### Finding the pressure at which SrRuO3 (cubic perovskite) reaches a target volume per atom

At which pressure does the volume per atom of SrRuO3 (cubic perovskite) reach 12.117 Å³, within 0.040 Å³? This question is answered by calculations with PBE in Quantum ESPRESSO 7.5. Calculations can be carried out only at the following settings: 0, 3, 6 and 12 GPa.

We begin at 0 GPa and obtain 12.534 Å³. It is known that pressure lowers the volume per atom. With the present value too high, the search therefore continues with 3 GPa, and the result is 12.302 Å³. A linear estimate from the last two runs places the target near 5.4 GPa. We therefore run at 6 GPa, the closest setting available, and obtain 12.099 Å³. This result lies within the tolerance of the target, and the search ends here.